# Finding the shear strain between [001] and [110] that gives CaF2 (fluorite) the wanted mean nearest-neighbour distance

At which shear strain between [001] and [110] does the mean nearest-neighbour distance of CaF2 (fluorite) reach 2.3200 Å, within 0.0010 Å? I answer this question with PET-OMAD-S calculations in UPET. For this question, I am limited to 0, +1.12, +2.25 and +3.38 %.

I begin at 0 %, which gives 2.3465 Å.

At the extreme setting I started from, the result was too high. With just one direction left open, +1.12 % is next, and it gives 2.3373 Å.

Fitting a straight line through the two latest runs, I estimate +3.2 %. At +3.38 %, the closest setting available, the value is 2.3194 Å.

That meets the tolerance, and the search is complete.